Determination of the pressure at which Hf2WSiO8 (Pm) attains a target mean nearest-neighbour distance

The pressure at which the mean nearest-neighbour distance of Hf2WSiO8 (Pm) reaches 1.9173 Å, within 0.0005 Å, was sought by calculations at the PBEsol level with VASP 6.6.1. Only the settings 0, 1.5, 3 and 4.5 GPa can be used for the runs.

Initially, 0 GPa was used, and 1.9241 Å was obtained. So far the result is too high. It is known that pressure usually brings the atoms closer together. Accordingly, 3 GPa is chosen as the next setting, and 1.9175 Å is obtained. The target of 1.9173 Å is thus met within the tolerance, and the search is ended after two runs.